At which pressure does the density of AlBN2 (Pmmn) come to 2.887 g/cm³, within 0.010 g/cm³? Calculations with rev-vdW-DF2 in VASP 6.6.1 answer this. Only the settings 0, 1.5, 3 and 6 GPa can be used for the calculations.

The search begins at 1.5 GPa. The result is 2.967 g/cm³. So far the result is too high. It is known that pressure raises the density, and this points to 0 GPa as the next setting. That run gives 2.881 g/cm³.

With this result inside the tolerance, the search for 2.887 g/cm³ is complete after two runs. If one interpolates between the runs, the 2.887 g/cm³ mark would be hit at roughly 0.10 GPa.